At which biaxial strain in the (001) plane does the density of WMoS4 (Pm) reach 6.055 g/cm³, within 0.010 g/cm³? Calculations with rev-vdW-DF2 in CP2K 2026.2 are used to answer this question. Calculations are available only at the following settings: 0, +0.75, +1.5 and +2.25 %.

An initial run is made at 0 %, and it gives 6.255 g/cm³. It is well established that stretching a crystal usually lowers its density. As the current result was too high, the setting +0.75 % was the sensible next choice, and it returned 6.190 g/cm³. A straight line through the last two runs reaches the target at about +2.31 %. The nearest available setting is +2.25 %, which gives 6.062 g/cm³. This meets the target within the tolerance, and three runs were needed in all.